**Young's modulus screening of crystals of space group P6/mmm**

The task is to find which of 11 crystals of space group P6/mmm has a Young's modulus of 16 GPa, within 4 GPa. We calculate the Young's modulus one candidate at a time with PET-OMat-S in UPET 0.3.1. The table below lists the formation energy of each candidate from earlier calculations.

| candidate | formation energy (eV/atom) |
|---|---|
| ZrCo3P2 | -0.72 |
| HfFe6Si6 | -0.48 |
| MgCo6Sn6 | -0.04 |
| FeNiSn2 | -0.12 |
| RbLi4La | 0.22 |
| Ni6MoSi6 | -0.45 |
| LaOs3Si2 | -0.41 |
| GdNi2Si3 | -0.62 |
| LaYRh6Sn4 | -0.60 |
| Hf4Sn3 | -0.07 |
| LuCu5 | -0.19 |

The choice draws on earlier results for crystals of space group P6/mmm: where the formation energy is higher, the Young's modulus is mostly lower. We start with MgCo6Sn6, which gives 131 GPa. The result exceeds the target. We move to a higher formation energy and take RbLi4La (0.22 eV/atom), which yields 14 GPa. This crystal satisfies the target of 16 GPa within the tolerance, and the search closes after two runs.